Which of 11 crystals of space group Pm-3n has a density of 7.587 g/cm³, within 0.200 g/cm³? The density is calculated for one candidate at a time with PET-OMat-S in UPET. For all candidates, the mean atomic mass is known beforehand:

| candidate | mean atomic mass (u) |
|---|---|
| Nb3As | 88 |
| In3Au | 135 |
| Ti3Cu | 52 |
| Nb3Ga | 87 |
| MoGe3 | 78 |
| V3Sb | 69 |
| Ta | 181 |
| Nb3Al | 76 |
| Nb3In | 98 |
| V3Cu | 54 |
| Nb3Ir | 118 |

For crystals of space group Pm-3n, previous results link a higher mean atomic mass to a higher density in most cases, which informs the next choice.

1. The first candidate is Ta, with a calculated density of 16.154 g/cm³.
2. The result exceeds the target. Next is a crystal with a lower mean atomic mass, V3Sb (69 u), which gives 7.595 g/cm³.

This crystal meets the criterion, so no further candidates are checked.